Which biaxial strain in the (001) plane gives In5AsP4 (I-4m2) a density of 4.933 g/cm³? A deviation of up to 0.006 g/cm³ is accepted. The density is calculated with PET-MAD-S 1.6+D3(BJ) in UPET. The choice of setting is limited to -1.5, -0.75, 0, +0.75 and +1.5 %.

The first setting tried is 0 %. It yields 4.962 g/cm³. So far the result is too high. We know that stretching a crystal usually lowers its density. That points to +1.5 %, which gives 4.905 g/cm³. A straight line through the last two runs reaches the target near +0.76 %. The nearest available setting is +0.75 %, which gives 4.933 g/cm³. The target is 4.933 g/cm³, and this result lies within the tolerance. We stop here.